Locating a desired band gap among crystals of space group Cm that contain selenium

To find which of 12 crystals of space group Cm that contain selenium has a band gap of 0.556 eV within 0.050 eV, I calculated the candidates one by one using VASP at the r2SCAN level. The structures used here had previously been relaxed with PBE. The search draws on the known mean atomic mass of each candidate, given in this table.

```
candidate    mean atomic mass (u)
Cd8Te3Se5                  104.81
GePb4Te2Se3                139.35
Pd6Bi3SbSe4                121.65
Tl3Se2SN                   116.74
Cd2SeS                      83.96
GeSn2Te2Se                 107.37
AlGa2InSe6                  75.51
GeSnSb4Se8                  93.58
Zn2Hg3Te4Se                132.19
Li6La2SeC2S                 37.88
Pt2Pb3SeS4                 121.90
SnPb4Te2Se3                143.96
```

Earlier results show a tendency among crystals of space group Cm that contain selenium: a higher mean atomic mass mostly goes with a smaller band gap. This served as a guide for the choice.

A first calculation for Zn2Hg3Te4Se gave 0.000 eV. The value was too low. Cd8Te3Se5 has a lower mean atomic mass (104.81 u) and gave 0.878 eV. From the last two results, a linear estimate pointed to a mean atomic mass of about 114.85 u. Among the remaining candidates, Tl3Se2SN was closest, with 116.74 u, and its result was 0.455 eV. A straight line through the last two results put the target at a mean atomic mass of about 113.89 u. Of the remaining candidates, GeSn2Te2Se came nearest (107.37 u) and gave 0.474 eV. The search produced no crystal with the desired property. The closest value, 0.474 eV, was obtained for GeSn2Te2Se. According to the computed results and the selection rule, a suitable crystal should have a mean atomic mass between 104.81 u and 107.37 u, but none of the candidates still untried has a mean atomic mass in that range.